The question is which of 10 crystals of space group I-4 has a formation energy of -3.13 eV/atom, within 0.10 eV/atom. The formation energy is calculated with MACE-MPA-0 in MACE 0.3.16, one candidate at a time. Previous calculations provide the mean nearest-neighbour distance for all candidates, as follows:

```
candidate   mean nearest-neighbour distance (Å)
ZrHfTa2O8                                1.9881
BaMgZrHfO6                               2.1802
KLaZrSnO6                                2.1958
MgHgPb2As4                               2.6767
NaLaZrHfO6                               2.1802
Sc2CuAgS4                                2.4096
LuHf2TaO8                                2.0103
SrCaHfTiO6                               2.1015
NaH2N                                    1.3975
AlGaTe5                                  2.7312
```

In earlier results for crystals of space group I-4, the formation energy was mostly higher where the mean nearest-neighbour distance was larger. I took this as the guide for the search. The first candidate is AlGaTe5, with a formation energy of -0.30 eV/atom. The value is too high, so a smaller mean nearest-neighbour distance is needed. LuHf2TaO8, at 2.0103 Å, gives -3.54 eV/atom. A straight line through the last two results puts the target at a mean nearest-neighbour distance of about 2.1015 Å. Of those left, SrCaHfTiO6 comes nearest (2.1015 Å), and it gives -3.40 eV/atom. A linear estimate through the last two results puts the mean nearest-neighbour distance at about 2.2774 Å. The nearest remaining crystal, KLaZrSnO6 at 2.1958 Å, gives -2.78 eV/atom. Too high. I moved to a smaller mean nearest-neighbour distance with BaMgZrHfO6 (2.1802 Å), which gives -3.20 eV/atom. This crystal is the one being sought, so the search ends after five runs.